# Selecting among crystals that contain molybdenum by mean nearest-neighbour distance

Among 14 crystals that contain molybdenum, we look for one with a mean nearest-neighbour distance of 2.553 Å, to within 0.008 Å. Candidates are calculated one after another with PBE+D3(BJ) in GPAW 26.7.0. For all candidates, the mean atomic mass is known in advance:

```
candidate            mean atomic mass (u)
MoTeS (P3m1)                           85
TaMoS4 (Cm)                            68
HfTiMo2Te4S4 (P3m1)                    88
MoSnTeS3 (P3m1)                        73
TiMoS4 (P-6m2)                         45
Mo5Te3Se7 (Cm)                         94
MoSO (P4/nmm)                          48
Nb3MoS8 (R3m)                          53
Mo2Se3S (P3m1)                         77
TiMoSe4 (P-3m1)                        77
WMoTe4 (Cm)                           132
ReW2MoS8 (P-6m2)                       76
Nb2Mo2Se5S3 (P3m1)                     72
WMoTeSe3 (P2/m)                       107
```

Earlier results hold a useful trend for crystals that contain molybdenum. Their mean nearest-neighbour distances mostly rise with their mean atomic masses, so a higher mean atomic mass points to a larger mean nearest-neighbour distance, and this guides the choice.

We start with Mo2Se3S and obtain 2.485 Å. Too low, so we move to a higher mean atomic mass. For HfTiMo2Te4S4, with 88 u, the result is 2.553 Å. Its value matches the target of 2.553 Å within the tolerance, so this is the crystal we were looking for.